The task is to find the biaxial strain in the (001) plane at which SiSe2 (Ibam) has a minimum optical phonon frequency of 64.36 cm⁻¹, to within 1.00 cm⁻¹. Calculations with r2SCAN+D3(BJ), run in VASP 6.6.1, are used for this. Runs can be carried out at -3, -1.5, 0, +1.5 and +3 %, and at no other setting.

We begin at +3 %, which yields 41.76 cm⁻¹. An extreme setting was used first, and the value it produced is below the target. Because no setting lies further out, the search proceeds inward to 0 %, which gives 51.66 cm⁻¹. A linear estimate gives about −3.8 %. The next run uses the nearest available setting, −3 %, and yields 64.01 cm⁻¹. The result lies within the tolerance of the target value, and the search stops after three runs.